# Which strain along [001] under uniaxial stress gives HfTiO4 (P2/c) the required band gap

The task is to find the strain along [001] under uniaxial stress at which the band gap of HfTiO4 (P2/c) reaches 3.136 eV, within 0.003 eV. PBE calculations in VASP provide the answer. We can run calculations only at -1, -0.5, 0, +0.5 and +1 %.

The search begins at 0 %, which gives 3.106 eV. That lies below the target. One run cannot show which way to move, so the next run goes to -0.5 % and gives 3.129 eV. The last step goes the right way but not far enough, so the next run moves on to -1 %. It gives 3.136 eV. This lies within the tolerance around the target of 3.136 eV, so the search stops after three runs.